### Finding a wanted formation energy among crystals of space group P-4m2 that contain antimony

Target: a formation energy of -0.552 eV/atom, within 0.020 eV/atom, among 17 crystals of space group P-4m2 that contain antimony. Candidates are computed in turn with PBEsol in VASP.

Each candidate's mean nearest-neighbour distance, taken from earlier calculations:

| candidate | mean nearest-neighbour distance (Å) |
|---|---|
| AlTlSb2 | 2.734 |
| In2Ag2SnSb | 2.872 |
| Li4Ag2BiSb | 2.850 |
| Al2GaIn3Sb6 | 2.712 |
| GaAlSb2 | 2.656 |
| In2BiSb | 2.854 |
| Hf2AgSb3 | 2.886 |
| In2Cu2SnSb | 2.751 |
| KIn3Sb2Te2 | 2.888 |
| Ba2Mg4PbSb3 | 3.031 |
| AlIn5Sb6 | 2.790 |
| InAu2Sn2Sb | 2.879 |
| Al2In4Sb4PN | 2.543 |
| Ga3InSb2P6 | 2.439 |
| In2Au2SnSb | 2.865 |
| CuSbTe2 | 2.657 |
| In2Ni2SnSb | 2.662 |

Among crystals of space group P-4m2 that contain antimony, those whose mean nearest-neighbour distance is larger have mostly shown a lower formation energy in earlier results. The search uses this as a guide.

The first candidate, KIn3Sb2Te2, gives -0.300 eV/atom.

The result is too high. Next comes Ba2Mg4PbSb3, whose mean nearest-neighbour distance is larger (3.031 Å). It gives -0.565 eV/atom.

That matches the target of -0.552 eV/atom, so this is the crystal sought, found after two runs.